Among 12 films with (110) faces, the aim was to find one whose electron affinity is 1.191 eV, give or take 0.200 eV. Each candidate was calculated in turn with HSE06@PBE, using GPAW 26.7.0. For the geometries, I used structures that had been relaxed with PBEsol beforehand. Here are the band gaps of the candidates, as known from previous calculations:

```
candidate,crystal structure,film,band gap (eV)
RbK2Cl3(110),I4/mmm,9.5 Å,6.15
ZnSnP2(110),I-42d,6.0 Å,0.68
Li4PC2N3(110),Amm2,8.0 Å,3.96
Mg2BeSi3N6(110),–,"10 Å, Be at the surface",4.19
CdO(110),–,"9 Å, Cd at the surface",1.39
Hf3Sn3Te2S10(110),–,"8 Å, Te at the surface",1.06
ZnF2(110),rutile,6.7 Å,5.83
Al5As2P3(110),–,"10 Å, As at the surface",1.48
Na3Li3I2Cl4(110),P2/m,10.4 Å,4.21
MgSiN2(110),I-42d,4.9 Å,3.27
NaSi2N3(110),Cmc2_1,9.5 Å,4.29
SrTe(110),rock salt,11.7 Å,2.17
```

I chose candidates with one trend in mind: in earlier results for films with (110) faces, those with a larger band gap tend to have a smaller electron affinity.

For ZnF2(110), the first candidate, the electron affinity came out as 4.621 eV. Being above the target, this pointed towards a larger band gap, so I took RbK2Cl3(110) next, with a band gap of 6.15 eV, and got 1.005 eV. This crystal fits the target, so no further candidates needed checking.